# A crystal with a specified shear modulus from among crystals that contain magnesium

Calculations with SevenNet 0.13.0 at the SevenNet-l3i5 level were carried out candidate by candidate to find which of 13 crystals that contain magnesium has a shear modulus of 40.8 GPa within 2.0 GPa.

For each candidate, the table below gives the formation energy obtained in earlier calculations.

\begin{tabular}{lrr}
\hline
candidate & structure & formation energy (eV/atom) \\
\hline
Mg4Cd3O7 & R-3m & -1.93 \\
MgAl4CdO8 & F-43m & -2.69 \\
MgSnPb4S6 & P2/m & -0.64 \\
Mg2GeO4 & I-42d & -2.30 \\
MgAl4CuO8 & F-43m & -2.62 \\
Lu4MgHgS8 & F-43m & -1.71 \\
MgZn4HgO6 & Cm & -1.39 \\
Mg3Al2O6 & R3m & -2.74 \\
Mg2Zn4CdSnO8 & P1 & -1.58 \\
CaMg4PbS6O24 & P-3 & -1.91 \\
Mg2Zn3O5 & R3m & -1.90 \\
MgHg3Se2S2 & R3m & -0.45 \\
Mg2Hf3O8 & P6\_3mc & -3.21 \\
\hline
\end{tabular}

Among crystals that contain magnesium, a higher formation energy has mostly gone with a lower shear modulus in earlier results, and the choice of candidates is guided by this.

The search starts with MgAl4CuO8, which yields a shear modulus of 69.1 GPa. As the result is too high, Mg2Zn4CdSnO8 was taken next because of its higher formation energy, -1.58 eV/atom, and it gives 20.2 GPa. On a linear estimate, the target should be met at a formation energy near -2.02 eV/atom. Mg4Cd3O7, with a formation energy of -1.93 eV/atom, is the nearest of the remaining crystals and gives 65.0 GPa. A linear estimate from the last two results places the target near a formation energy of -1.74 eV/atom. The closest remaining candidate is Lu4MgHgS8, with -1.71 eV/atom. It gives 23.8 GPa. On a linear estimate from the two most recent results, the target corresponds to a formation energy near -1.80 eV/atom. The closest remaining candidate is Mg2Zn3O5, at -1.90 eV/atom. Its result is 41.9 GPa. With this result, the search has found the crystal it was looking for, after five runs.